## Control of the strain normal to the plane of WSeS (P-3m1) by way of the biaxial strain in the (0001) plane

At which biaxial strain in the (0001) plane does the strain normal to the plane of WSeS (P-3m1) reach -0.68 %, within 0.08 %? Calculations with PBE+D3(BJ) in GPAW 26.7.0 are used to find out. Results can be obtained at -2.4, -1.2, +1.2 and +2.4 %, but not at intermediate settings.

At -1.2 %, the starting point, the result is 0.44 %. It is established that a crystal that is stretched in a plane usually gets thinner across it. With the value so far too high, the search continues at +2.4 %. The result is -0.83 %. The target is bracketed by the runs at -1.2 % and +2.4 %. The run at +1.2 %, which lies between them, gives -0.42 %. The search ends without a match. Settings +1.2 % and +2.4 % are neighbours, and their results bracket the target of -0.68 %. Neither is within the tolerance. The nearest result is -0.83 %, from +2.4 %. Linear interpolation places the target at about +2.0 %.